This entry searches 11 crystals that contain oxygen for a mean nearest-neighbour distance of 2.062 Å. A deviation of 0.010 Å is accepted. Each candidate is calculated in turn with r2SCAN+D3(BJ)+SOC in the unnamed plane-wave code. The table gives the known mean atomic mass for every candidate.

| candidate | structure | mean atomic mass (u) |
|---|---|---|
| TiO2 | P4_2/mnm | 26.6 |
| Ba2SrO3 | Cmcm | 68.4 |
| GeO2 | P4_2/mnm | 34.9 |
| SiO2 | P4_2/mnm | 20.0 |
| SnO2 | P4_2/mnm | 50.2 |
| CsOs2O6 | Fd-3m | 67.7 |
| ZrHfO4 | P-4m2 | 55.6 |
| HfO2 | P4_2/mnm | 70.2 |
| ZnO | zinc blende | 40.7 |
| Ba2LaTaO6 | C2/m | 69.1 |
| Ca2LaTaO6 | C2/m | 49.6 |

Among crystals that contain oxygen, a higher mean atomic mass mostly goes with a larger mean nearest-neighbour distance. This rule comes from earlier results. It is used to pick the next candidate.

The first candidate is HfO2. Its mean nearest-neighbour distance comes out as 2.081 Å.

The value is too high. The search moves to a lower mean atomic mass. For Ba2SrO3, with 68.4 u, the result is 2.619 Å.

The calculation for Ba2SrO3 did not bring the target closer. Clearly the mean atomic mass does not decide alone. The search continues. Since the value lies above the target, we turn to a crystal with a lower mean atomic mass, namely TiO2 with 26.6 u, and obtain 1.945 Å.

The linear estimate from the last two results is a mean atomic mass of roughly 33.9 u. GeO2, with 34.9 u, is the closest of those left, and its result is 1.875 Å.

The step to GeO2 went the wrong way. The rule of thumb does not always hold. The mean atomic mass is one factor among others. A result that is too low calls for a higher mean atomic mass. The candidate SnO2 has 50.2 u. It yields 2.053 Å.

This crystal meets the target of 2.062 Å. The search ends here.